This entry searches for the share of Na replaced by K at which the density of Na6MnCl8 (Fm-3m) is 2.064 g/cm³, allowing 0.005 g/cm³. PBEsol calculations in the unnamed code supply the values. Runs are possible only at the following settings: 0, 33.3, 66.7, 83.3 and 100 %.

The first run, at 83.3 %, gives 2.076 g/cm³.

That is too high. With one run it is not yet clear which way to go, so a second run is made at 100 %. It gives 2.049 g/cm³. No setting reaches the target of 2.064 g/cm³ within the tolerance. The neighbouring settings 83.3 % and 100 % give results on either side of it, but neither is close enough. The closest is 83.3 %, with 2.076 g/cm³. A straight line between the two results reaches the target at about 91 %.